# Screening films with (100) faces that contain nitrogen by ionisation energy

This entry searches 12 films with (100) faces that contain nitrogen for one whose ionisation energy is 5.587 eV to within 0.100 eV. Candidates are calculated one after another with PBEsol, using VASP. The following table gives, for each candidate, the band gap obtained in earlier calculations.

| candidate | crystal structure | film | band gap (eV) |
|---|---|---|---|
| Y2Sc3N5(100) | C2/m | 9.5 Å | 0.3 |
| YSc2In3N6(100) | C2/m | 13.9 Å | 1.4 |
| GaIn2As2N(100) | Imm2 | 7.7 Å | 0.8 |
| GaNO4(100) | I-4 | 4.5 Å | 3.2 |
| AlGa4N5(100) | I-4 | 3.5 Å | 1.0 |
| Sc3In2N5(100) | C2/m | 18.6 Å | 0.3 |
| Si2Ge2SbN3O2(100) | – | 10 Å, Sb at the surface | 1.1 |
| Ga3AsN2(100) | Imm2 | 3.4 Å | 2.3 |
| NaN3(100) | C2/m | 14.8 Å | 4.1 |
| La4H3N3(100) | P2/m | 18.0 Å | 1.3 |
| TaNO(100) | P2_1/c | 4.9 Å | 1.1 |
| Ga3In3As5N(100) | – | 12 Å, N at the surface | 0.6 |

For films with (100) faces that contain nitrogen, earlier calculations indicate that where the band gap is larger, the ionisation energy is mostly higher as well. This trend steers the search.

The search opens with Sc3In2N5(100), for which the result is 3.838 eV. As the result is too low, the search moves to a larger band gap and takes Ga3AsN2(100) (2.3 eV), which comes out at 5.603 eV. The result lies within the allowed deviation from the target, and this crystal ends the search.